Searching crystals that contain caesium for a target Debye temperature

Target: a Debye temperature of 277.75 K, within 7.00 K. Candidates: 15 crystals that contain caesium. Method: PET-MAD-S 1.6 in UPET 0.3.1, one candidate per run. The candidates and their known mean atomic masses:

| candidate | structure | mean atomic mass (u) |
|---|---|---|
| Cs3RbBa4I12 | Pm | 127.82 |
| Cs2SnPbCl6 | Fm-3m | 80.44 |
| CsRbSI3Br3 | R3m | 96.76 |
| CsSrF3 | cubic perovskite | 55.50 |
| Cs2TiWCl6 | P-3m1 | 71.02 |
| Cs2PtClF5 | I4mm | 65.70 |
| CsSnAs | P6_3mc | 108.85 |
| CsK3F4 | Pm-3m | 40.77 |
| Cs2HgTeS | Pmc2_1 | 125.21 |
| Cs3BiAs2F18 | P-3 | 45.81 |
| Cs2PtI6 | Fm-3m | 135.81 |
| Cs2CdPbBr6 | Fm-3m | 106.49 |
| Cs2Rb2PI | R-3m | 99.11 |
| CsRbSr2Cl6 | Amm2 | 60.63 |
| CsTiTlF6 | P3m1 | 55.46 |

In earlier results for crystals that contain caesium, those with a higher mean atomic mass mostly have a lower Debye temperature. The choice of candidate follows this trend.

The first run, on CsRbSI3Br3, yields 114.81 K.

A lower mean atomic mass should raise the result, so CsK3F4 (40.77 u) follows and gives 278.68 K.

That matches the target of 277.75 K, so this is the crystal sought. The search ends after two runs.